Searching crystals of space group Imm2 for a target minimum optical phonon frequency

Among 11 crystals of space group Imm2, we look for a minimum optical phonon frequency of 99.59 cm⁻¹, within 4.00 cm⁻¹. One candidate at a time, PET-OMat-S calculations in UPET give the minimum optical phonon frequency.

We start from the bulk modulus of each candidate, which earlier calculations provide. These values appear in the table below.

| candidate | bulk modulus (GPa) |
|---|---|
| Al2GaIn2As5 | 57.4 |
| TaNbV2O8 | 201.0 |
| AlGa2N3 | 175.2 |
| Ga2Se2S | 25.3 |
| Al2GaIn2P5 | 71.1 |
| Mg4CdSe4S | 46.5 |
| ZrHfTiN3 | 248.2 |
| YHfCo11 | 151.4 |
| TiTaAl8Co2 | 123.6 |
| Al3AsPN | 94.6 |
| Al2GaIn2Sb5 | 42.4 |

The choice of candidates follows earlier results for crystals of space group Imm2, in which those with a higher bulk modulus mostly show a higher minimum optical phonon frequency. First comes Al2GaIn2P5, with a result of 62.12 cm⁻¹. This is too low, so we move to a crystal with a higher bulk modulus: YHfCo11, with 151.4 GPa. It gives 83.72 cm⁻¹. From the last two points, a straight line gave about 210.4 GPa for the bulk modulus at the target. TaNbV2O8, with 201.0 GPa, was nearest among those left and gave 96.16 cm⁻¹. This crystal meets the target of 99.59 cm⁻¹, so the search ends after three runs.